Out of 14 crystals that contain chromium, we want one whose formation energy comes to -0.4539 eV/atom, with a tolerance of 0.0900 eV/atom. The formation energy is computed with r2SCAN in VASP 6.6.1, one candidate after another. We start from the mean nearest-neighbour distance of each candidate, which earlier calculations provide. The table shows the values.

| candidate | structure | mean nearest-neighbour distance (Å) |
|---|---|---|
| Na2CrO4 | Cmcm | 1.84 |
| Cr3AlN | Pm-3m | 2.06 |
| CrWO6 | P4/nmm | 1.75 |
| CrCo2Ge | Heusler | 2.46 |
| CrCdTe2 | R3m | 2.75 |
| Cr2FeRuN | P4/mmm | 2.02 |
| ZrCrN2 | P-6 | 2.01 |
| TiCrN2 | P4/mmm | 2.09 |
| Cr2GeC | P6_3/mmc | 2.13 |
| VCrO4 | Cmcm | 1.75 |
| MgCrN2 | P6_3/mmc | 2.03 |
| Sr2CrPbO6 | Fm-3m | 2.12 |
| Cr5Mo3 | P4/mmm | 2.55 |
| Cr3MoSi4 | R3 | 2.33 |

We can use a trend from earlier results here. For crystals that contain chromium, those with a larger mean nearest-neighbour distance mostly also have a higher formation energy.

The first candidate is Cr2FeRuN, and its formation energy comes out as 0.0991 eV/atom. To bring the result down, we choose Na2CrO4, whose mean nearest-neighbour distance of 1.84 Å is smaller. Its result is -2.0229 eV/atom. A linear estimate from the last two results points to a mean nearest-neighbour distance of roughly 1.97 Å. The closest candidate left is ZrCrN2, at 2.01 Å, which gives -0.9607 eV/atom. The search stops here with no hit. Judging from the results and the selection rule, the mean nearest-neighbour distance of the wanted crystal should lie between 2.01 Å and 2.02 Å, and no candidate left on the list has a mean nearest-neighbour distance in that window. For reference, the nearest value came from ZrCrN2: -0.9607 eV/atom.